This search looks for a crystal among 11 films that contain aluminium whose minimum direct gap comes to 2.103 eV, to within 0.070 eV. Each is calculated in turn with PBEsol in Quantum ESPRESSO. Earlier calculations supply mean nearest-neighbour distance for all candidates, listed below.

| candidate | crystal structure | film | mean nearest-neighbour distance (Å) |
|---|---|---|---|
| GaAlN2(010) | Pmc2_1 | 5.4 Å | 1.83 |
| AlGaIn2P4(010) | Cm | 4.0 Å | 2.35 |
| AlIn2Sb3(11-20) | P3m1 | 9.1 Å | 2.73 |
| Al2In3P5(100) | I-4m2 | 4.0 Å | 2.39 |
| La2AlGaO6(100) | I4/m | 8.1 Å | 1.97 |
| AlBN2(11-20) | P3m1 | 5.7 Å | 1.55 |
| ScAlCu2O4(010) | C2/m | 6.1 Å | 1.84 |
| AlAs(11-20) | wurtzite | 4.0 Å | 2.40 |
| AlP(11-20) | wurtzite | 9.7 Å | 2.33 |
| Y2ScAlO6(11-20) | R-3 | 5.5 Å | 1.94 |
| AlPS4(100) | I-4 | 8.3 Å | 2.08 |

Earlier results on films that contain aluminium show a trend: where mean nearest-neighbour distance is larger, minimum direct gap is mostly smaller. Candidates are chosen with this in mind.

Run 1, AlGaIn2P4(010): 2.021 eV. This lies below the target. A crystal with a smaller mean nearest-neighbour distance is tried next: AlP(11-20), at 2.33 Å. The result is 1.830 eV. AlP(11-20) goes the wrong way. Mean nearest-neighbour distance alone does not decide the outcome. Result too low. Next candidate AlPS4(100), mean nearest-neighbour distance 2.08 Å, smaller than before. Result 2.096 eV. This crystal is the one the search was looking for.